# Biaxial strain in the (001) plane as a means to set the minimum direct gap of Al2Ga3InN6 (Cm)

This section finds the biaxial strain in the (001) plane at which Al2Ga3InN6 (Cm) has a minimum direct gap of 1.65 eV, within 0.01 eV. The runs use WC in GPAW. All structures had first been relaxed with r2SCAN. Runs are available only at -1, 0, +1 and +2 %.

Starting at -1 %, the value is 1.67 eV. Too high a result at the end of the range leaves only one direction open. The first run gave such a result. The next run therefore uses 0 %. It yields 1.65 eV. This result, 1.65 eV at 0 %, meets the target of 1.65 eV. The search needed two runs.